## Searching crystals that contain boron for a wanted band gap

Using SCAN in VASP 6.6.1, we calculate the band gap of 8 crystals that contain boron one by one until we find a band gap of 0.35 eV within 0.07 eV. We did not relax the structures again, since they had already been relaxed with r2SCAN+D3(BJ). The following table gives the known mean atomic mass of each candidate.

| candidate | mean atomic mass (u) |
|---|---|
| InB3PN3 (Pmm2) | 28 |
| GaB3PN3 (Pmm2) | 22 |
| GaB5N6 (P-62m) | 17 |
| GaB7P8 (Pmm2) | 25 |
| AlB3PN3 (Pmm2) | 17 |
| ScB7P8 (Pmm2) | 23 |
| InB7P8 (Pmm2) | 27 |
| AlB7P8 (Pmm2) | 22 |

In earlier work on crystals that contain boron, crystals with a higher mean atomic mass mostly had a smaller band gap. We rely on this trend, within crystals that contain boron, to pick the next candidate.

The first candidate is AlB3PN3, and its band gap comes out as 1.82 eV.

That is too high, so the next candidate has a higher mean atomic mass: GaB3PN3, with 22 u. It gives 1.81 eV.

The value exceeds the target. Next is InB7P8, with a higher mean atomic mass, namely 27 u. The calculation gives 0.00 eV.

Fitting a straight line to the last two results points to a mean atomic mass of about 26 u. The nearest candidate left is GaB7P8 with 25 u, and we find 0.36 eV.

The search ends here, since this is the crystal we wanted.